**Finding the biaxial strain in the (001) plane at which HfTi3Si4 (Pm) reaches a target mean nearest-neighbour distance**

Question: what biaxial strain in the (001) plane gives HfTi3Si4 (Pm) a mean nearest-neighbour distance of 2.4087 Å, within 0.0030 Å? The runs below use LDA as implemented in SIESTA 5.4.2. The settings I can compute are limited to -4.5, -3, -1.5 and 0 %.

Run one, at -1.5 %: 2.4530 Å.
Result so far: too high. It is known that stretching a crystal usually moves its atoms apart, which points to -3 %. That run gives 2.4291 Å.
Fitting a straight line to the last two runs, I expect the target near -4.3 %. The run at -4.5 %, the nearest option, gives 2.4079 Å.
The value is close enough to 2.4087 Å, so I end the search after three runs.